The question here is at which strain along [100] under uniaxial stress the density of Ba2SrTi3O9 (Cmmm) reaches 5.840 g/cm³, within 0.005 g/cm³. We answer it with PBEsol calculations in GPAW. The available settings are limited to -1.6, -0.8, 0, +0.8 and +1.6 %.

The first run, at 0 %, gives 5.816 g/cm³.

Our current value is too low, and stretching a crystal usually lowers its density. The search therefore moves to -0.8 %, which gives 5.840 g/cm³.

This is close enough to the target, and no further runs are needed.